**A search of crystals of space group R-3c for a given minimum direct gap**

Exercise: which of 11 crystals of space group R-3c has a minimum direct gap of 1.760 eV, within 0.100 eV? The minimum direct gap is calculated one candidate at a time with r2SCAN+rVV10 in VASP 6.6.1. All structures had been relaxed with r2SCAN before these calculations were made. For all candidates, the mean atomic mass is available beforehand:

```
candidate,mean atomic mass (u)
LaCrS3,57.4
Al2O3,20.4
TaAgO3,67.4
Ga2O3,37.5
MnCO3,23.0
FeBO3,22.9
LaCrSe3,85.6
In2O3,55.5
Cr2O3,30.4
LaCrO3,47.8
CdCO3,34.5
```

The choice is guided by a trend seen in earlier results for crystals of space group R-3c: a higher mean atomic mass mostly comes with a smaller minimum direct gap.

For LaCrO3, the first candidate, the calculation gives 2.414 eV.

The value exceeds the target, so the choice moves to a higher mean atomic mass. In2O3 (55.5 u) gives 1.770 eV.

The search therefore ends with this crystal.